The aim is a volume per atom of 35.43 Å³ for Hg4Te3Se (R3m), within 0.01 Å³, by changing the strain along [0001] under uniaxial stress. Each setting was calculated with PBE, using VASP. One thing to be aware of is that the setting cannot be varied freely. Runs are possible at -0.5, 0, +0.5 and +1 % and at no other values.

At 0 %, the starting point, the result is 35.34 Å³. The current result is too low, and stretching a crystal usually gives it more volume. Putting those two together, the next setting to try was +1 %. It gave 35.51 Å³. A straight line through the last two runs reaches the target at about +0.53 %. The nearest setting available is +0.5 %, which gives 35.43 Å³. That is close enough to 35.43 Å³, so no further runs were needed.